We have 11 crystals that contain molybdenum to choose from. We want one with a mean nearest-neighbour distance of 2.52 Å, give or take 0.03 Å. Each candidate is calculated in turn with PBE in GPAW 26.7.0.

For each candidate we already know the mean atomic mass. The table lists it.

```
candidate         mean atomic mass (u)
MoSiGe (Cmmm)                    65.55
WMoSi2Ge2 (Cmmm)                 80.20
TiMoH (Cm)                       48.27
Co3Ni3WMo (P3m1)                 79.08
NbMo2 (I4/mmm)                   94.94
Ta2NbMoC4 (Cm)                   74.85
TiMoSnTe6 (Cm)                  114.24
Ru2Mo2CN3 (P3m1)                 56.01
HfTiWMoO8 (Pmmm)                 52.84
HfMoP2 (P-3m1)                   84.10
CoMoSi4 (P4/mmm)                 44.54
```

Among crystals that contain molybdenum, a higher mean atomic mass mostly goes with a larger mean nearest-neighbour distance, according to earlier results. That helps us pick the next candidate.

1. We begin with Ta2NbMoC4 and get 2.20 Å.
2. We are below the target. So we look for a higher mean atomic mass. NbMo2, at 94.94 u, gives 2.76 Å.
3. A linear estimate through the last two points gives a mean atomic mass of about 86.33 u. Among the remaining crystals, HfMoP2 is nearest (84.10 u). We get 2.52 Å.

That is close enough to 2.52 Å. This crystal is the one we wanted.